Search among 10 crystals of space group P-3m1 for one with a linear thermal expansion coefficient at 300 K of 21.95 ×10⁻⁶/K, with a tolerance of 0.70 ×10⁻⁶/K. The linear thermal expansion coefficient at 300 K of each candidate is calculated in turn, with PET-OMAD-S in UPET 0.3.1. From earlier runs, the Debye temperature of each candidate is as follows.

| candidate | elastic Debye temperature (K) |
|---|---|
| VMoC2 | 839.81 |
| Hf2TaC2N | 514.51 |
| Y3AgIr2 | 239.24 |
| Cd3TeSe2 | 213.28 |
| Zr2TaC2N | 590.12 |
| LiMg2Ag3 | 228.70 |
| SrAl2H2 | 443.93 |
| Ti2TaC2N | 679.70 |
| ZnBe2Cu3 | 416.25 |
| SrCd2P2 | 297.60 |

Previous data on crystals of space group P-3m1 link a higher Debye temperature to a smaller linear thermal expansion coefficient at 300 K in most cases, and that steers which candidate comes next.

First candidate: VMoC2, with a linear thermal expansion coefficient at 300 K of 6.01 ×10⁻⁶/K. With the value too low, SrAl2H2 comes next for its lower Debye temperature of 443.93 K, and it gives 22.64 ×10⁻⁶/K. This is the crystal we were looking for, so the search stops here.